Calculations with PBEsol in VASP 6.6.1 determine the biaxial strain in the (010) plane at which the minimum direct gap of Mg3B2O6 (Pnnm) comes to 5.61 eV, within 0.01 eV. Runs are available only at -1.5, -0.75, 0, +0.75 and +1.5 %.

Starting at +1.5 % gives a value of 5.49 eV. The starting setting lay at the limit of the range, and its value was below the target. All remaining candidates lay on one side of it. +0.75 % was tried next and gave 5.55 eV. A straight line through the last two runs reaches the target at about 0.00 %. The nearest available setting, 0 %, gives 5.61 eV. The target of 5.61 eV is met within the tolerance, and the search is complete.